Which of these 11 crystals that contain magnesium has an effective electron mass of 0.16 mₑ, to within 0.02 mₑ? We find out by calculating candidates one after another with LDA in SIESTA. We already have the minimum direct gap of every candidate from earlier calculations. The table sums it up.

```
candidate   structure  minimum direct gap (eV)
MgCd3Se2S2       Amm2                     1.19
MgHfF6            R-3                     7.53
MgBe3O4            Pm                     5.64
MgSiAs2        Pna2_1                     1.70
MgScTe2I        I-4m2                     0.79
MgTe         wurtzite                     2.49
Mg2ZnCdO4      P4/mmm                     2.54
Mg4SiSnO8       F-43m                     3.21
MgZr4ZnO10       Amm2                     4.34
MgZnSi2O6          R3                     5.13
MgCdSn2O6          R3                     1.77
```

Earlier work on crystals that contain magnesium gives a useful rule of thumb: larger minimum direct gap, mostly larger effective electron mass. That is what steers the next pick. We start with Mg4SiSnO8. Its effective electron mass is 0.33 mₑ. Above target, so on to MgTe, where the minimum direct gap is smaller (2.49 eV). It gives 0.16 mₑ. This crystal fits the requirement, which wraps up the search after two runs.